## Dependence of the volume per atom of V3Al3N8 (R-3m) on biaxial strain in the (0001) plane

Target: a volume per atom of 9.192 Å³ ± 0.030 Å³ for V3Al3N8 (R-3m). Parameter varied: biaxial strain in the (0001) plane. Method: PET-MAD-S 1.6+D3(BJ), UPET. The available settings are limited to -4.5, -3, -1.5 and 0 %, and each run uses one of these.

Starting at 0 %, the calculation yields 9.546 Å³.

At this stage the result is too high, and stretching a crystal usually gives it more volume. Setting −1.5 % is therefore run next. It gives 9.361 Å³.

Drawing a straight line through the two latest results puts the target near −2.9 %, so the next run is at −3 %. It gives 9.178 Å³.

That lies within the tolerance, and no further runs are needed.

Each of the runs described is set out in the table that follows, in the order performed.

\begin{tabular}{lr}
\hline
strain (\%) & volume per atom (Å³) \\
\hline
0 & 9.546 \\
-1.5 & 9.361 \\
-3 & 9.178 \\
\hline
\end{tabular}